The task is to find, among 11 crystals of space group P4/mmm, a crystal whose volume per atom is 11.6 Å³ to within 0.5 Å³. I run MACE-MPA-0 calculations in MACE 0.3.16 for one candidate after another. The mean atomic mass of each candidate is already known and is listed below.

| candidate | mean atomic mass (u) |
|---|---|
| HgPb3Te2S2 | 142.7 |
| GdBi2IO4 | 95.8 |
| TiSiPb2O6 | 58.6 |
| Sr2TaAlO6 | 47.9 |
| Ba2TaAlO6 | 57.9 |
| Mg4As2Te | 53.5 |
| La2TiBiO6 | 63.1 |
| Ba2YTi3O8 | 45.4 |
| AlNi2Si | 43.1 |
| Cs2ScTa2O8 | 61.6 |
| Sr2HfTaO6 | 63.1 |

I choose the next candidate using a trend from earlier results: in crystals of space group P4/mmm, a higher mean atomic mass mostly comes with a larger volume per atom.

First I calculate HgPb3Te2S2, which gives 31.0 Å³. Since the value is too high, I choose a crystal with a lower mean atomic mass, namely Mg4As2Te at 53.5 u. Its result is 25.3 Å³. To bring the value down, I go to a crystal with a lower mean atomic mass: AlNi2Si (43.1 u). It gives 11.5 Å³. So this is the crystal the search was after, and I stop here.